# Finding the biaxial strain in the (001) plane that gives TaNbP2 (Pc) a chosen mean nearest-neighbour distance

We want to find the biaxial strain in the (001) plane at which TaNbP2 (Pc) has a mean nearest-neighbour distance of 2.5079 Å, give or take 0.0010 Å. To do so, we run calculations with PBEsol in VASP. The calculations can only be carried out at a fixed set of settings, namely -1.5, -0.75, 0, +0.75 and +1.5 %.

We begin at 0 %, which gives 2.5128 Å.
The value so far is too high. Since stretching a crystal usually moves its atoms apart, the next setting to try is −0.75 %, on the side this points to. It gives 2.5080 Å.
With this, the target of 2.5079 Å is met within the tolerance, and no further runs are needed.